Picking one of the crystals that contain tantalum by its formation energy

The search covers 15 crystals that contain tantalum, looking for a formation energy of -2.8281 eV/atom within 0.1000 eV/atom. I calculated the formation energy for one candidate at a time, with r2SCAN in VASP 6.6.1.

Earlier calculations give the mean nearest-neighbour distance for every candidate, listed here:

```
candidate	mean nearest-neighbour distance (Å)
ZrTa5C6 (P-3m1)	2.2405
Ba2TaBiO6 (Fm-3m)	2.2337
TaAgO3 (R-3c)	2.0815
TaNbN2 (Pm)	2.0811
MgTaInC (P-6m2)	2.4097
TaNb3O10 (Pm)	1.8513
TaMo2N3 (R32)	2.1916
ZrTi2TaN4 (C2/m)	2.1345
Ta2Cu3Ag (P3m1)	2.6817
TaNbVC3 (P-3m1)	2.1754
TaNb5P6 (P-6)	2.4410
TaCo6W (P-6m2)	2.4603
TaMo2 (I4/mmm)	2.7477
TaNb4N5 (P-6m2)	2.2279
TaInPb2O6 (I4/m)	2.1360
```

Earlier results for crystals that contain tantalum show that those with a larger mean nearest-neighbour distance mostly have a higher formation energy. That gives a sensible way to choose which candidate to try.

The first candidate is TaNb4N5, and its formation energy comes out at -1.3763 eV/atom. This is more than the target, which points toward a smaller mean nearest-neighbour distance. TaNbN2, with 2.0811 Å, gives -1.3819 eV/atom. The result is above the target. I therefore moved to a crystal with a smaller mean nearest-neighbour distance, namely TaNb3O10 (1.8513 Å), which gives -2.8916 eV/atom. This is close enough to the target of -2.8281 eV/atom, so the search ends here, after three runs.